The aim is to set the share of Sb replaced by As so that ScSbTeSe2 (R3m) reaches a lattice parameter a of 3.868 Å, to within 0.006 Å. Calculations with LDA in CP2K are used for this. Bear in mind that the runs are limited to 0, 25, 50, 75 and 100 %.

We start at 100 %. The result is 3.831 Å. Starting at an extreme setting gave a value that was too low. Only one direction is now open. The next run uses 50 % and returns 3.900 Å. Fit a straight line to the last two points. It meets the target at about 73 %. So the next run is at 75 %, the nearest setting, and gives 3.867 Å. This is within the tolerance, so the search ends.